### Biaxial strain in the (010) plane as a control on the mean nearest-neighbour distance of AlGa3O6 (Cm)

Using PBEsol in SIESTA 5.4.2, we look for the biaxial strain in the (010) plane that brings the mean nearest-neighbour distance of AlGa3O6 (Cm) to 1.8337 Å, within 0.0009 Å. We treat the settings as a discrete list: -2.25, -1.5, -0.75 and 0 %. A run at any value outside this list is not possible.

The first run, at −0.75 %, gives 1.8392 Å. The value so far is too high. Since stretching a crystal usually moves its atoms apart, we move to −1.5 %, which gives 1.8334 Å. The result matches 1.8337 Å within the tolerance, which ends the search. Between the runs, an interpolation places exactly 1.8337 Å at about −1.461 %.